Which of 12 crystals that contain cadmium has a shear modulus of 18.20 GPa, within 0.60 GPa? We calculate the shear modulus for one candidate at a time, using PET-OMat-S in UPET 0.3.1. We start from values found in earlier calculations. The following table gives the mean nearest-neighbour distance for each candidate.

```
candidate       structure  mean nearest-neighbour distance (Å)
Cd6TeSe5             P3m1                               2.7004
Mg3ZnBe2Cd2S8          P2                               2.3102
ZnCd3Te2Se2          P3m1                               2.6886
ZnCd2Te3            I-4m2                               2.7813
Ti2CdSiO6           P-3m1                               1.9655
MgCdCo2O4            P3m1                               2.0226
MgCd3Te4            P-43m                               2.8400
GaInCdSiAs4           I-4                               2.4790
Zn2Cd4Se3S3          P3m1                               2.5126
YCd4BiO4           P4/mmm                               2.3583
CdCu4O5                Cm                               1.9813
Sr2MgCd3Bi2Sb2         Cm                               3.0442
```

Among crystals that contain cadmium, a larger mean nearest-neighbour distance has mostly gone with a lower shear modulus in earlier results. This helps us decide which candidate to try.

The first candidate is MgCdCo2O4, which gives 25.21 GPa. Too high. To bring the value down, we move to a larger mean nearest-neighbour distance. The next candidate is YCd4BiO4 with 2.3583 Å, and it gives 23.15 GPa. The value is above the target. We therefore choose Zn2Cd4Se3S3, which has a larger mean nearest-neighbour distance of 2.5126 Å, and obtain 18.57 GPa. That is close enough to 18.20 GPa, and the search ends with this crystal.